Screening crystals that contain titanium for a target mean nearest-neighbour distance

We search 12 crystals that contain titanium for a mean nearest-neighbour distance of 2.33 Å, allowing 0.03 Å. The candidates are calculated one after another with MACE-MPA-0, using MACE. Each candidate's mean atomic mass is already available, as the table shows.

```
candidate,structure,mean atomic mass (u)
Ti2NbAl6,C222,38.95
Ti4FeNiIr2,R-3m,86.31
CaMgTi2O6,I-42m,25.61
Ca2Ti2SO5,Fmm2,28.79
TiNiS2,Imm2,42.67
Ba2TiRuO6,Amm2,51.96
Ti4In2CN,P-3m1,55.89
Ti2GeO6,C2,29.37
SrSc2TiO6,R32,32.14
TiAlMoC,P6_3mc,45.70
ScTi3O4,Cmmm,31.57
TiBiO3,cubic perovskite,60.97
```

In crystals that contain titanium, as earlier results show, the mean nearest-neighbour distance is mostly larger where the mean atomic mass is higher. This points to which candidate to take.

1. Our first choice is SrSc2TiO6, and its mean nearest-neighbour distance is 1.98 Å.
2. The value falls short of the target, which points to a crystal with a higher mean atomic mass. Ti4In2CN has 55.89 u, and its calculation gives 2.34 Å.

Since this result lies within the tolerance, this crystal is the one sought.